Among 12 films that contain indium, which one has a surface energy of 0.48 J/m² (within 0.02 J/m²)? We compute candidates singly with PBEsol in GPAW. Earlier calculations supply the mean nearest-neighbour distance for all candidates. We list them in the table below.

```
candidate          crystal structure    film  mean nearest-neighbour distance (Å)
In2Sn(010)                      C2/m   6.7 Å                                3.152
Ga3In2As5(100)                    C2   4.6 Å                                2.582
LiIn(110)                  CsCl type  14.2 Å                                2.941
AlInO3(11-20)                    R3c   5.2 Å                                1.916
InS(001)                        Pnnm   7.9 Å                                2.530
InCuAgSn(11-20)                 P3m1   4.3 Å                                2.601
InBi(100)                     P4/nmm   4.9 Å                                3.159
In2CuPS2(100)                  I-4m2   8.0 Å                                2.381
InTlSe2(101)                  I4/mcm  10.4 Å                                2.692
Al2InP3(11-20)                  P3m1   4.0 Å                                2.334
ScAlIn2As4(11-20)               P3m1   6.3 Å                                2.541
Ga3In2SbAs4(010)                  Cm   6.3 Å                                2.510
```

To choose candidates, we use a trend from earlier results: among films that contain indium, a larger mean nearest-neighbour distance mostly comes with a lower surface energy.

The first candidate is Ga3In2SbAs4(010), and its surface energy comes out as 0.61 J/m².

That is too high, so we take a crystal with a larger mean nearest-neighbour distance: InTlSe2(101), with 2.692 Å. It gives 0.47 J/m².

This meets the target 0.48 J/m², so this crystal is the one we look for. The search ends after two runs.